This page records a search among 9 crystals that contain bromine for an effective hole mass of 0.820 mₑ (tolerance 0.100 mₑ). Each candidate was calculated individually with r2SCAN as implemented in GPAW 26.7.0. Before these calculations, all structures were relaxed with PBE.

The band gap of each candidate is known from earlier calculations and is listed in the table below.

```json
[
  {"candidate": "Sr2Bi2BrClO4 (Amm2)", "band gap (eV)": 3.720},
  {"candidate": "CsTlHBr (P4mm)", "band gap (eV)": 2.140},
  {"candidate": "Li6Br3N (I4/m)", "band gap (eV)": 2.758},
  {"candidate": "CsRbSn2Br6 (P4/mmm)", "band gap (eV)": 0.763},
  {"candidate": "Cs3KBr4 (Im-3m)", "band gap (eV)": 4.604},
  {"candidate": "CsSnBr3 (cubic perovskite)", "band gap (eV)": 0.784},
  {"candidate": "RbSnBr3 (cubic perovskite)", "band gap (eV)": 0.723},
  {"candidate": "CsTlIBr (P4/mmm)", "band gap (eV)": 3.133},
  {"candidate": "CsK3Br4 (Im-3m)", "band gap (eV)": 4.530}
]
```

Earlier results for crystals that contain bromine show that those with a larger band gap mostly have a larger effective hole mass. This tendency guides the choice of the next candidate.

The first candidate is CsRbSn2Br6, whose effective hole mass comes out as 0.072 mₑ.

The next candidate is CsTlHBr, selected for its larger band gap of 2.140 eV, since the previous value was too low. Its result is 0.775 mₑ.

The result falls within the tolerance, so this crystal is the one that was looked for, and the search ends after two runs.